# Adjusting biaxial strain in the (100) plane to reach a specified strain normal to the plane in TiNbAl6 (C2/m)

The aim is to find the biaxial strain in the (100) plane at which TiNbAl6 (C2/m) has a strain normal to the plane of -0.5 %, within 0.1 %. Each run is a MACE-MPA-0 calculation in MACE. The choice of setting is restricted to -2, -1, +1 and +2 %.

The search begins at -1 %, which gives 0.5 %. Because a crystal that is stretched in a plane usually gets thinner across it, a value that is too high calls for a move toward +2 %. That run gives -0.9 %. The last two results, joined by a straight line, reach the target at about +1.1 %. At +1 %, the nearest available setting, the result is -0.5 %. This is within the tolerance, and the search ends after three runs.